## Targeting a given gap between filled and empty levels within tungsten-doped crystals

Which of 9 tungsten-doped crystals has a gap between filled and empty levels of 0.390 eV within 0.080 eV? To answer this, the gap between filled and empty levels was calculated candidate by candidate using r2SCAN in the unnamed code. The distance to the site's neighbours of each candidate, taken from earlier calculations, is listed below.

```json
[
  {"candidate": "YVO4", "crystal structure": "I4_1/a", "defect": "W-doped, cell of 24 atoms", "mean distance to neighbours (Å)": 1.79},
  {"candidate": "SiC", "crystal structure": "P6_3mc", "defect": "W-doped, cell of 32 atoms", "mean distance to neighbours (Å)": 2.03},
  {"candidate": "HfO2", "crystal structure": "P4_2/nmc", "defect": "W-doped, cell of 48 atoms", "mean distance to neighbours (Å)": 2.02},
  {"candidate": "Nb6AsP5", "crystal structure": "C2", "defect": "W-doped, cell of 60 atoms", "mean distance to neighbours (Å)": 2.52},
  {"candidate": "ZnS", "crystal structure": "P6_3mc", "defect": "W-doped, cell of 32 atoms", "mean distance to neighbours (Å)": 2.33},
  {"candidate": "PbSb2O6", "crystal structure": "P-31m", "defect": "W-doped, cell of 54 atoms", "mean distance to neighbours (Å)": 1.97},
  {"candidate": "Mo3Se4", "crystal structure": "R-3", "defect": "W-doped, cell of 28 atoms", "mean distance to neighbours (Å)": 2.64},
  {"candidate": "Na2MoO4", "crystal structure": "spinel", "defect": "W-doped, cell of 28 atoms", "mean distance to neighbours (Å)": 1.78},
  {"candidate": "LiNbO2", "crystal structure": "P6_3/mmc", "defect": "W-doped, cell of 32 atoms", "mean distance to neighbours (Å)": 2.11}
]
```

For tungsten-doped crystals, earlier results indicate that the gap between filled and empty levels tends to be smaller when the distance to the site's neighbours is larger. This was used to select the next candidate.

First, W-doped Nb6AsP5 was calculated. The result is 0.000 eV. Since the value falls short of the target, W-doped ZnS was taken next because of its smaller distance to the site's neighbours of 2.33 Å. The result is 0.335 eV. With this result within the tolerance, the search is complete. It required two runs.